The task is to find the pressure at which the phonon-limited hole mobility at 300 K of ZnTe (zinc blende) reaches 186.65 cm²/(V s), within 3.00 cm²/(V s). This is answered by calculations with PBEsol in Quantum ESPRESSO. Mobilities combine HSE06 bands (VASP) with GGA electron–phonon couplings (Quantum ESPRESSO). Only the settings 0, 1, 2, 3 and 4 GPa are available for the runs.

Starting at 0 GPa, the calculation gives 166.24 cm²/(V s).

The first run, at the extreme setting, gave a value that was too low, which leaves only one direction open. The run at 1 GPa comes next and yields 185.55 cm²/(V s). This is within the tolerance, and the search ends here.